A target density of states near the Fermi level among crystals that contain niobium

We look among 14 crystals that contain niobium for one whose density of states near the Fermi level is 0.634 states/eV per atom, to within 0.010 states/eV per atom. Each candidate is calculated separately with TPSS in VASP. Before these calculations, the structures had been relaxed with r2SCAN. For each candidate we already have the mean atomic mass:

| candidate | structure | mean atomic mass (u) |
|---|---|---|
| NbMo | Cmmm | 94.4 |
| KYNb2O6 | P4/mmm | 41.0 |
| TaNbCN | Pmm2 | 75.0 |
| NbMo | Imm2 | 94.4 |
| Ba2HfNbO6 | P4/mmm | 64.2 |
| HfNbAlC | P-3m1 | 77.6 |
| ZrNb3N4 | C2/m | 53.2 |
| TaNb2N3 | P-3m1 | 68.1 |
| HfTi2NbSi4 | Pmmm | 59.9 |
| Zr2Hf2NbC3N2 | Imm2 | 69.6 |
| Ti2Ta2NbC5 | R3m | 61.1 |
| NbAlN2 | P3m1 | 37.0 |
| NbCd | Pmma | 102.7 |
| NbMo | CsCl type | 94.4 |

The choice is guided by earlier results for crystals that contain niobium, in which a higher mean atomic mass mostly meant a higher density of states near the Fermi level.

Starting with ZrNb3N4, we get a density of states near the Fermi level of 0.313 states/eV per atom. Since that is too low, we pick a crystal with a higher mean atomic mass, namely NbMo (Cmmm) at 94.4 u. It gives 0.630 states/eV per atom. So this is the crystal we were looking for.